Using GFN1-xTB in tblite, we searched for the biaxial strain in the (111) plane that brings the maximum zone-centre phonon frequency without LO shift of TiC (rock salt) to 371.21 cm⁻¹, with a tolerance of 2.00 cm⁻¹. Only the settings 0, +1, +2 and +3 % were available for runs, and no values between them have been computed.

At 0 %, the first calculation returned 378.69 cm⁻¹. After the first run, made at an extreme of the range, came out too high, the direction of the search was fixed, and the following run at +2 % produced 354.33 cm⁻¹.

A straight line through the last two runs reaches the target at about +0.6 %. The nearest available setting is +1 %, and the run there gave 367.01 cm⁻¹. The settings 0 % and +1 % are neighbours, and the target of 371.21 cm⁻¹ lies between their results, yet both miss it by more than the tolerance allows. The closest result came from +1 %, at 367.01 cm⁻¹, and a linear interpolation suggests the target would be reached at about +0.6 %.